**A crystal with a target shear modulus from a set of crystals that contain indium**

Target: a shear modulus of 34 GPa, within 2 GPa, among 11 crystals that contain indium. Each candidate is calculated in turn with PET-MAD-S 1.6 in UPET 0.3.1.

The table lists the mean nearest-neighbour distance of the candidates, taken from earlier calculations.

| candidate | structure | mean nearest-neighbour distance (Å) |
|---|---|---|
| AlGaIn2SbAs3 | Pmm2 | 2.548 |
| In2CuAg | Pmm2 | 2.817 |
| AlIn2As2N | P3m1 | 2.270 |
| Al2InAsP2 | Imm2 | 2.428 |
| GaIn2N3 | I-4m2 | 2.064 |
| La4MgIn3Ag8 | Pm-3m | 3.110 |
| Al3Ga2InPN5 | Cm | 1.968 |
| BeInN | P2_1/c | 1.883 |
| In7As3P4 | Cm | 2.575 |
| In6PN5 | Cm | 2.191 |
| Al2GaInSbAs3 | P2_1 | 2.510 |

Earlier results for crystals that contain indium show that those with a larger mean nearest-neighbour distance mostly have a lower shear modulus, which guides the choice.

In6PN5 comes first and gives 47 GPa.

The value is above the target. A candidate with a larger mean nearest-neighbour distance, Al2InAsP2 at 2.428 Å, gives 38 GPa.

A linear estimate from the last two results gives a mean nearest-neighbour distance of about 2.533 Å. The closest remaining candidate, AlGaIn2SbAs3 at 2.548 Å, yields 30 GPa.

A straight line through the last two points meets the target at a mean nearest-neighbour distance of about 2.488 Å, so Al2GaInSbAs3 (2.510 Å) is next. It gives 33 GPa.

This crystal satisfies the target within tolerance and is the one sought.